A hunt through point defects in crystals that contain tin for a given change in volume per atom

Which of 11 point defects in crystals that contain tin has a change in volume per atom of −3.91 %, within 0.20 %? We calculate the change in volume per atom of one candidate at a time with PBE+D3(BJ) in VASP.

Each candidate's distance to the site's neighbours comes from earlier calculations and appears in the table below.

| candidate | crystal structure | defect | mean distance to neighbours (Å) |
|---|---|---|---|
| TiSn2S6 | P-3m1 | Sb-doped, cell of 36 atoms | 2.5821 |
| NbSn2S6 | P-3m1 | As-doped, cell of 36 atoms | 2.6127 |
| HfSnSe4 | P2/m | S-doped, cell of 24 atoms | 2.5885 |
| Sn2Te2SeS | P3m1 | 12.5% Bi | 2.8259 |
| TaSnSe2S2 | P3m1 | 12.5% Cl | 2.7239 |
| Sn3Se4S2 | P3m1 | 12.5% Cl | 2.7987 |
| Ti2Sn2SeS7 | P3m1 | Bi-doped, cell of 36 atoms | 2.6884 |
| TiSnSe2S2 | P2/m | Sb-doped, cell of 24 atoms | 2.6526 |
| Hf2Sn3Se3S7 | P3m1 | 4.76% P | 2.5680 |
| PtSnS4 | P3m1 | 25% N | 2.1581 |
| ZrSnSe2S2 | P3m1 | N-doped, cell of 24 atoms | 2.1775 |

For point defects in crystals that contain tin, earlier results link the two properties: where the distance to the site's neighbours is larger, the change in volume per atom is mostly larger too. That pattern steers the search. Hf2Sn3Se3S7 with 4.76% P goes first, with a change in volume per atom of −1.26 %. Too high. We turn to N-doped ZrSnSe2S2, whose distance to the site's neighbours is smaller at 2.1775 Å, and obtain −3.17 %. That is too high, so we pick a crystal with a smaller distance to the site's neighbours: PtSnS4 with 25% N, with 2.1581 Å. It gives −17.29 %. After three runs, the search ends without a match. The results so far and the rule that guides the search put the distance to the site's neighbours of the wanted crystal between 2.1581 Å and 2.1775 Å, yet none of the untried candidates falls in that range. The closest result belongs to N-doped ZrSnSe2S2, at −3.17 %.